Target: a defect formation energy of 0.6 eV, within 0.1 eV, for one of 9 point defects in crystals that contain gallium. Calculations are done one at a time with r2SCAN in GPAW 26.7.0. Known maximum shift of a host atom values for the candidates, from earlier calculations:

| candidate | crystal structure | defect | max. shift of a host atom (Å) |
|---|---|---|---|
| AlGa2In2As5 | Cm | As vacancy (next to 3 Ga and 1 In), cell of 29 atoms | 0.98 |
| Ga2SeS | – | S-on-Se antisite, sheet, cell of 36 atoms | 0.04 |
| GaRu | CsCl type | Ru vacancy, cell of 31 atoms | 0.02 |
| Al2GaAs3 | P3m1 | As vacancy (next to 3 Al and 1 Ga), cell of 23 atoms | 0.58 |
| GaSe | – | Ga vacancy, sheet, cell of 35 atoms | 1.19 |
| GaAlAs2 | P3m1 | As vacancy (site 2 of 6), cell of 35 atoms | 0.40 |
| AlGaCu | half-Heusler | Ga vacancy, cell of 23 atoms | 0.02 |
| GaInAs2 | R3m | In-on-Ga antisite, cell of 28 atoms | 0.13 |
| AlGa2Sb3 | Pm | Sb vacancy (site 4 of 6), cell of 23 atoms | 0.51 |

Earlier results for point defects in crystals that contain gallium show that those with a larger maximum shift of a host atom mostly have a higher defect formation energy. This guides the choice. First candidate: the Sb vacancy in AlGa2Sb3, with a defect formation energy of 3.2 eV. The result is above target. Next comes the Ru vacancy in GaRu, whose maximum shift of a host atom is smaller at 0.02 Å, and it gives 0.7 eV. It meets the target of 0.6 eV. This is the crystal sought.